### Searching among crystals of three elements for a chosen maximum zone-centre phonon frequency without LO shift

Here we search 15 crystals of three elements for a maximum zone-centre phonon frequency without LO shift of 255.91 cm⁻¹, allowing 20.00 cm⁻¹. The calculations use PET-OMat-S in UPET and treat one candidate at a time. Earlier calculations provide the volume per atom of every candidate, which we collect here.

```
candidate              volume per atom (Å³)
Ni9PdPt2 (Cmmm)                       12.08
ThIrPb (P-62m)                        23.92
Be2Cd3S5 (R3m)                        21.18
HfFe6Si6 (P6/mmm)                     12.27
Ga5SbAs4 (R3m)                        25.04
TaIrSi (half-Heusler)                 17.57
GaIn3N4 (R3m)                         15.02
Al2CoRu (P4/mmm)                      12.66
BaCu2S3 (Cmcm)                        20.96
Ca3Gd2Mg3 (R-3m)                      32.30
In4Ag3Au (P3m1)                       21.67
ZrNb3Si4 (Pm)                         16.07
Ta4CN (P-3)                           13.72
TiAlAs (Fdd2)                         16.00
NiPdSi2 (Pmn2_1)                      13.63
```

To choose among the candidates, we use a trend seen in earlier results for crystals of three elements: those with a larger volume per atom mostly show a lower maximum zone-centre phonon frequency without LO shift.

The calculation for TiAlAs comes first and gives 359.62 cm⁻¹. This is too high, so we turn to a crystal with a larger volume per atom: BaCu2S3, whose volume per atom is 20.96 Å³. It gives 307.32 cm⁻¹. From a linear estimate based on the last two runs, the target should lie at a volume per atom near 25.84 Å³. The closest candidate left is Ga5SbAs4, with 25.04 Å³. Its result is 253.52 cm⁻¹. With this, the target of 255.91 cm⁻¹ is met, and the search among the crystals ends.